We determine the pressure at which the shear modulus of Be (hcp) reaches 143.6 GPa to within 0.6 GPa, using PET-OMAD-S calculations performed with UPET. The available runs are restricted to settings of 0, 1.5, 3, 4.5 and 6 GPa.

An initial calculation at 1.5 GPa yields 138.2 GPa. The first value is below the target, and a single point cannot show the trend. A run at 3 GPa therefore follows, giving 141.9 GPa. Moving further in the same direction, a run at 6 GPa is performed, giving 147.4 GPa. A linear estimate based on the last two runs places the target near 3.9 GPa. The closest available setting is 4.5 GPa, which yields 144.8 GPa. The search concludes without a suitable setting. Between the neighbouring settings 3 GPa and 4.5 GPa the result passes through the target of 143.6 GPa, yet neither value is within the tolerance. Of the two, 4.5 GPa comes closest, with 144.8 GPa, and a linear estimate places the target at roughly 3.9 GPa.